Among 10 crystals of space group Pm-3m, one with a band gap of 0.5 eV, within 0.1 eV, was searched for by calculating candidates one by one with G0W0@PBE in VASP 6.6.1. All calculations were performed on structures relaxed beforehand with PBEsol.

Known values of the mean atomic mass for all candidates are given in the following table.

```
candidate  mean atomic mass (u)
Li8TeS3                   23.28
Sr3BiN                    97.17
Sr4TeS3                   71.78
Ba4TeS3                   96.64
GaAl3N4                   25.84
Ca3PN                     33.04
Na4HF3                    18.75
Ca4TeS3                   48.01
Mg3CdO4                   31.17
CaZn3O4                   37.53
```

Among crystals of space group Pm-3m, a higher mean atomic mass has mostly gone with a smaller band gap in earlier results. The search was guided by this relation. For CaZn3O4, the first candidate, the calculated band gap is 1.6 eV. Being too high, the value calls for a higher mean atomic mass. For Ca4TeS3, with 48.01 u, the result is 3.5 eV. Contrary to expectation, Ca4TeS3 brought the result further away. Other factors besides the mean atomic mass play a role, and the search goes on. Next, Sr3BiN was chosen for its higher mean atomic mass of 97.17 u, since the previous value was too high. It yields 0.5 eV. The search among crystals stopped here, with the sought crystal identified after three runs.